The band gap of crystals of space group Pmm2 that contain oxygen and the closest match to a target

Which of 16 crystals of space group Pmm2 that contain oxygen has a band gap of 2.649 eV, within 0.100 eV? The band gap is calculated with revTPSS in VASP, one candidate at a time. Structural relaxation preceded these calculations and used PBE. The table lists the known mean atomic mass of every candidate.

| candidate | mean atomic mass (u) |
|---|---|
| Ti2SnPb3O9 | 65 |
| Ba2TiSnO6 | 54 |
| ZrHf2SiO8 | 50 |
| ZrHf2GeO8 | 54 |
| Ta2O5 | 63 |
| Zr3HfO8 | 48 |
| Sr2TiSnO6 | 44 |
| BaCaTi2O6 | 37 |
| TiSnPb2O6 | 68 |
| Sr2ZrTiO6 | 41 |
| ZrHf2TaO8 | 63 |
| ZrHf2NbO8 | 56 |
| Sr2ZrSnO6 | 48 |
| HfTiPb2O6 | 74 |
| ZrHf2TiO8 | 52 |
| HfNbPb2O6 | 78 |

Earlier results for crystals of space group Pmm2 that contain oxygen show that those with a higher mean atomic mass mostly have a smaller band gap. This guides the choice among the candidates. Starting with Sr2ZrSnO6, the result is 2.522 eV. To raise the result, a crystal with a lower mean atomic mass is taken: Sr2TiSnO6 (44 u). Its result is 2.473 eV. The rule of thumb fails for Sr2TiSnO6, whose result moved away from the target. The mean atomic mass does not settle the matter alone. To raise the result, a crystal with a lower mean atomic mass is taken: Sr2ZrTiO6 (41 u). Its result is 2.603 eV. The result lies within the tolerance, so this crystal is the one sought. The search took three runs.